### Finding the shear strain between [100] and [010] that gives Sc3AlN4 (C2/m) a target maximum zone-centre phonon frequency without LO shift

The aim here is to find the shear strain between [100] and [010] at which Sc3AlN4 (C2/m) has a maximum zone-centre phonon frequency without LO shift of 658 cm⁻¹, within 2 cm⁻¹, using PBE calculations in the unnamed plane-wave code. Only the settings 0, +2.25, +4.5 and +6.75 % are available for runs in this workflow.

The first run, at +4.5 %, gives 663 cm⁻¹.

Since the value is too high and one run gives no sense of direction, +2.25 % is tried next. The result is 655 cm⁻¹.

Between +2.25 % and +4.5 %, which are neighbours among the available settings, the result passes through 658 cm⁻¹ without either run landing within the tolerance. The closest result is 655 cm⁻¹, from +2.25 %. Interpolating linearly gives an estimate of about +3.1 %.